## Search over strain along [001] under uniaxial stress for the transverse strain of AlWMo2 (Ama2)

The aim is the strain along [001] under uniaxial stress at which AlWMo2 (Ama2) has a transverse strain of -0.284 %, within 0.070 %. Runs with r2SCAN in VASP 6.6.1 are used to find it. Runs are available only at -2.4, -1.2, +1.2 and +2.4 %.

Starting at -1.2 % gives a value of 0.352 %. So far the value was too high. The next setting, +2.4 %, lies on the side indicated by the fact that a crystal that is stretched in one direction usually shrinks across it. Its result was -0.657 %.

A straight line through the last two runs reaches the target at about +1.1 %. The nearest available setting, +1.2 %, gives -0.333 %. This is within the tolerance. The search ends after three runs.